A search of crystals that contain tungsten for a target degree of spin polarisation near the Fermi level

Here we search 9 crystals that contain tungsten for one with a degree of spin polarisation near the Fermi level of 24 %, accepting a deviation of 4 %. The calculations, made one candidate at a time, use r2SCAN+rVV10 in VASP. The geometry of each crystal was fixed in advance by a relaxation with PBEsol. The following table lists the known mean atomic mass of each crystal.

```
candidate,structure,mean atomic mass (u)
HfCoWSi2,I-4m2,95.49
TaCoW2,F-43m,151.89
FeW3,Fm-3m,151.84
Ba2CoWO6,Fm-3m,61.34
Ba2FeWO6,Fm-3m,61.03
MnWAsP,P3m1,86.17
RuWO5,I4mm,52.13
CoW5,Cmmm,163.02
MnWB2,Amm2,65.10
```

Among crystals that contain tungsten, a higher mean atomic mass has mostly gone together with a lower degree of spin polarisation near the Fermi level in earlier results. This helps us decide which candidate to try next. The first candidate is Ba2CoWO6, with a calculated degree of spin polarisation near the Fermi level of 100 %. This is too high, so we next choose a crystal with a higher mean atomic mass: TaCoW2, whose mean atomic mass is 151.89 u. It gives 22 %. This crystal meets the target within the tolerance, which concludes the search.